The aim is to find the biaxial strain in the (001) plane at which Mn3PtN (P-4m2) has a maximum atomic spin moment of 2.581 μB to within 0.020 μB, using PBEsol in VASP 6.6.1. The settings open to us are limited to -3.6, -2.4, -1.2 and 0 %.

The first run, at 0 %, gives 2.816 μB. Starting from an extreme setting gave a value above the target. That leaves only the settings on one side, and -1.2 % comes next, at 2.699 μB. Drawing a straight line through the last two results suggests about -2.4 %. The nearest setting we can use is -2.4 %, giving 2.569 μB. That is within the tolerance of the target, so the search stops here.